Which of the crystals of four elements has the wanted longitudinal speed of sound

Goal: among 10 crystals of four elements, find one whose longitudinal speed of sound is 5.8 km/s within 0.1 km/s. Method: PET-OMat-S calculations in UPET 0.3.1, one candidate after another.

Each candidate's volume per atom is known from earlier calculations. The values are:

| candidate | structure | volume per atom (Å³) |
|---|---|---|
| Al5InAs3P3 | Cm | 23.04 |
| ScVPb2O6 | P4/mmm | 13.01 |
| AlAgHg2S4 | I-42m | 24.20 |
| VWSi2Ge2 | Cmmm | 14.22 |
| Ta5NbC2N4 | Cm | 11.76 |
| SrMnNO2 | P4/mmm | 12.16 |
| ScGeSbSe4 | Cmme | 25.30 |
| ZrHfTi2N4 | P4/mmm | 10.90 |
| Ca3Ag3SbP2 | P-6 | 21.96 |
| TiNbRuN3 | P3m1 | 10.24 |

To decide which candidate to try, we use what is known about crystals of four elements. Earlier results show that those with a larger volume per atom mostly have a lower longitudinal speed of sound. First, VWSi2Ge2 is calculated. The result is a longitudinal speed of sound of 6.3 km/s. The value exceeds the target, so a crystal with a larger volume per atom comes next. For Al5InAs3P3, with 23.04 Å³, the result is 6.0 km/s. Too high. Following the rule of thumb, we pick AlAgHg2S4, with a larger volume per atom of 24.20 Å³. The result is 3.7 km/s. The search ends here without a match. From the results so far and the rule that guided the search, the wanted crystal should have a volume per atom between 23.04 Å³ and 24.20 Å³. None of the untried candidates falls in that range. The closest result was that of Al5InAs3P3, at 6.0 km/s.